## Searching among crystals of three elements for a given volume per atom

Using PBE+U in VASP, we calculate the volume per atom of 17 crystals of three elements one at a time until one reaches 24.3 Å³, within 0.5 Å³.

Each candidate's mean atomic mass is known already. These values are listed below.

```
candidate,structure,mean atomic mass (u)
BaV2O4,Pca2_1,43.32
V2Rh4O9,Pbam,43.83
EuCo8P5,Pmmn,55.59
GdFe4Sb12,Im-3,108.34
Tl2CoF5,Cmcm,70.34
Eu3Fe2C6,P6_3/m,58.15
Mn4Tl2O9,C2/m,51.50
LiFeF4,P2_1/c,23.13
Eu2Tl10Os3,P4/mbm,194.56
GdScS3,Pnma,59.68
Gd2AlRu2,Cmce,108.72
Na3Mn2F7,I4/mmm,25.99
EuIr3Pb6,Cmcm,197.18
Rb3Mn2F9,P6_3/mmc,38.38
Gd2InRu,P6_3cm,132.60
EuAlAu,Pnma,125.30
FeAgF3,Pnma,44.14
```

To decide which candidate to try, we rely on earlier results for crystals of three elements, in which those with a higher mean atomic mass mostly also have a larger volume per atom. We start with LiFeF4 and obtain a volume per atom of 11.5 Å³. The result is too low, so we pick Gd2InRu, which has a higher mean atomic mass of 132.60 u. Its calculation gives 24.2 Å³. This is the crystal we were looking for, so the search ends here after two runs.